**Matching a required ionisation energy within films that contain zinc**

We search 11 films that contain zinc for an ionisation energy of 8.252 eV within 0.100 eV, running HSE06 in VASP 6.6.1 on one candidate after another. The following table gives the mean nearest-neighbour distance of the candidates, taken from earlier calculations.

\begin{tabular}{lrrr}
\hline
candidate & crystal structure & film & mean nearest-neighbour distance (Å) \\
\hline
SrZn2P2(11-20) & P-3m1 & 6.1 Å & 2.5182 \\
KZnP(11-20) & P6\_3/mmc & 6.1 Å & 2.5678 \\
ZnInAgTe3(010) & Cm & 4.5 Å & 2.6427 \\
SrZnAsF(100) & P4/nmm & 8.1 Å & 2.4381 \\
ZnHgS2(11-20) & R3m & 7.9 Å & 2.3483 \\
Ta2ZnO6(001) & P4\_2/mnm & 18.3 Å & 1.9252 \\
CdZnS2(110) & I-42d & 6.0 Å & 2.3348 \\
MgZn3Cd2S6(10-10) & P31m & 11.7 Å & 2.3557 \\
ZnAlAsSe(11-20) & R3m & 8.0 Å & 2.4101 \\
MgZnSe2(110) & I-42d & 6.2 Å & 2.4359 \\
ZnAlSbTe(11-20) & R3m & 8.7 Å & 2.6273 \\
\hline
\end{tabular}

For films that contain zinc, earlier results link a larger mean nearest-neighbour distance to a lower ionisation energy in most cases, and the search follows this trend.

The first candidate is MgZn3Cd2S6(10-10), with an ionisation energy of 6.851 eV. Below target. Next comes CdZnS2(110), with a smaller mean nearest-neighbour distance (2.3348 Å), and the result is 6.586 eV. Against expectation, CdZnS2(110) shifts the result away from the target. We conclude that mean nearest-neighbour distance alone does not control it and continue. To raise the value, we pick a crystal with a smaller mean nearest-neighbour distance, Ta2ZnO6(001) at 1.9252 Å. It gives 8.184 eV. This crystal meets the target of 8.252 eV, so the search ends after three runs.